I looked for the pressure that brings the lattice parameter c of Sc4S3O3 (P2/m) to 7.425 Å, within 0.010 Å, using r2SCAN in the unnamed code and trying one setting after another. Bear in mind that the calculations can be set up at 0, 4, 8 and 12 GPa and at no other settings.

To begin with I tried 0 GPa, which gave 7.619 Å. Since the value was too high and pressure usually shortens the lattice parameters, the sensible next step was 4 GPa. It gave 7.502 Å. Drawing a straight line through the last two results puts the target at roughly 6.6 GPa. The closest setting I could use was 8 GPa, and there the result was 7.418 Å. Since this lies within the tolerance, the search was complete after three runs.